At what strain along [001] under uniaxial stress does the density of Mg2CuGeO4 (Cm) come to 4.81 g/cm³, within 0.01 g/cm³? Calculations with optB88-vdW in SIESTA provide the answer. I could run the calculations only at the following settings: -1.5, -0.75, 0, +0.75 and +1.5 %.

At −1.5 %, the first calculation yielded 4.89 g/cm³. The last result was too high, and because stretching a crystal usually lowers its density, the following run used −0.75 %. It returned 4.88 g/cm³. Going further in the same direction, to 0 %, gave 4.85 g/cm³. The last two runs, joined by a straight line, point to about +1.00 %. I therefore calculated at +0.75 % and obtained 4.83 g/cm³. A linear estimate from the last two results puts the target near +1.50 %. I used the closest available setting, +1.5 %, which gave 4.81 g/cm³. With this value inside the tolerance, I ended the search, having made five runs.